Target: a band gap of 4.35 eV, within 0.08 eV. The candidates are 10 crystals of four elements. Their band gap is calculated one by one with RPBE in Quantum ESPRESSO. Earlier calculations give the mean nearest-neighbour distance of each candidate. The table lists them.

```
candidate   structure  mean nearest-neighbour distance (Å)
Zr3HfSi4S4       I4mm                                2.620
TiSnPb2O6      P4/mmm                                2.171
ZnCd2SeS2        P3m1                                2.514
Li2TaNbO6        P4/m                                2.074
CdPbTeSe          R3m                                3.048
ZrHfSi2S2        Imma                                2.616
ZrHf3Si4S4       I4mm                                2.614
AlInB2N4         P3m1                                1.686
MgZnAl4O8       F-43m                                1.952
TiTaAl5Co      P4/mmm                                2.701
```

Earlier results for crystals of four elements show a trend. Those with a larger mean nearest-neighbour distance mostly have a smaller band gap. This guides the choice. The rule applies only to crystals of four elements.

ZnCd2SeS2 is calculated first. Its band gap is 1.07 eV.

That is too low. The next candidate has a smaller mean nearest-neighbour distance. It is MgZnAl4O8, with a mean nearest-neighbour distance of 1.952 Å. It gives 4.31 eV.

This crystal is the one sought. The search ends.